## Target formation energy of ScRuP (P-62m): scan over share of Sc replaced by Zr

The question was at which share of Sc replaced by Zr the formation energy of ScRuP (P-62m) would come to -1.118 eV/atom, with a tolerance of 0.002 eV/atom. Calculations with MACE-MPA-0 in MACE 0.3.16 were used to answer it. Runs were limited to 0, 33.3, 66.7 and 100 %, and the answer was sought among these settings only.

At 0 %, the first calculation gave -1.168 eV/atom. The opening run sat at one end of the range of settings, and its result was too low. That left settings on one side only, and the run at 66.7 % that followed gave -1.138 eV/atom. The change was in the right direction but too small, so we went on to 100 % and obtained -1.118 eV/atom. This was close enough to the target, and we stopped the search at that point.

The table below lists all runs described above, in the order in which they were made.

```
share replaced (%)  formation energy (eV/atom)
0                                       -1.168
66.7                                    -1.138
100                                     -1.118
```